At which strain along [1-100] under uniaxial stress does the mean nearest-neighbour distance of AlGa6As7 (R3m) reach 2.4440 Å, within 0.0030 Å? Calculations with PBEsol in VASP 6.6.1 answer this. The data set covers -3, -1.5, 0, +1.5 and +3 % and no other settings.

The first run, at 0 %, gives 2.4516 Å.

The last value was too high. It is known that stretching a crystal usually moves its atoms apart. The next run therefore uses −1.5 %, and the result is 2.4377 Å.

The results for −1.5 % and 0 % lie on either side of 2.4440 Å. No setting lies between them. Neither result is within the tolerance. The best one is −1.5 %, which gives 2.4377 Å. A straight line gives about −0.8 % for the target.